Screening crystals that contain iron by volume per atom

Among 13 crystals that contain iron, the aim is one with a volume per atom of 10.127 Å³, within 0.300 Å³. Candidates are calculated one after another with PET-OMat-S in UPET 0.3.1.

The mean atomic mass of each candidate is already known and is listed below.

| candidate | mean atomic mass (u) |
|---|---|
| Mn2Fe3Co (P3m1) | 56.1 |
| NaFeNiAs2 (I-4m2) | 57.5 |
| AlFe5Si4 (P4/mmm) | 41.9 |
| V2MnFe (P4/mmm) | 53.2 |
| Fe8Co4Ni3Pd (Pmm2) | 60.3 |
| Fe2CoPt5 (I4/mmm) | 143.3 |
| Fe5CoNi4 (P2/m) | 57.3 |
| Fe3OsB4 (Pm) | 50.1 |
| LiFePd2O4 (C2/m) | 42.5 |
| Fe5Co3Pd2 (P4/mmm) | 66.9 |
| La4Mn3FeSi4 (I-42m) | 74.1 |
| Fe3Pd (P-6m2) | 68.5 |
| LaAl2FeO6 (I-42m) | 34.5 |

The choice of candidates rests on earlier results for crystals that contain iron: those with a higher mean atomic mass mostly have a larger volume per atom. First candidate: NaFeNiAs2, giving 17.502 Å³. Too high. I moved to a lower mean atomic mass with LaAl2FeO6 (34.5 u), which gives 10.317 Å³. The result for LaAl2FeO6, 10.317 Å³, meets the target of 10.127 Å³. That took two runs.